The question is which of 11 crystals that contain indium has a formation energy of −0.3046 eV/atom, within 0.0300 eV/atom. The formation energy is calculated for one candidate at a time with r2SCAN in GPAW. The candidates are listed below together with their mean atomic mass, which is known in advance.

```
candidate,structure,mean atomic mass (u)
Al3GaIn2As6,Cm,69
LuScIn2N4,Cm,63
ZnIn2Se2S2,Cmm2,74
AgInTe2,P-42_1m,119
AlGa2InSb4,P-42m,96
Sc2Al3InN6,C2/m,31
Al2InSbAs2,I-4m2,73
Nb6InSn,Pm-3,99
ScInN2,P2/m,47
AlGaIn2Sb2As2,Cm,90
Ga5InSb4As2,P3m1,92
```

Among crystals that contain indium, earlier results indicate that a higher mean atomic mass mostly goes with a higher formation energy. The search uses this as a guide.

Beginning with AgInTe2, the calculation yields a formation energy of −0.2212 eV/atom. As the value is too high, a candidate with a lower mean atomic mass is selected, namely Nb6InSn, with 99 u. Its result is −0.1435 eV/atom. The value for Nb6InSn lies further from the target than before, although the rule of thumb suggested otherwise. Factors other than the mean atomic mass therefore play a role. The search is continued. Since the value exceeds the target, the next candidate should have a lower mean atomic mass. The calculation for AlGaIn2Sb2As2, whose mean atomic mass is 90 u, gives −0.3295 eV/atom. The crystal thus meets the target of −0.3046 eV/atom, and the search concludes.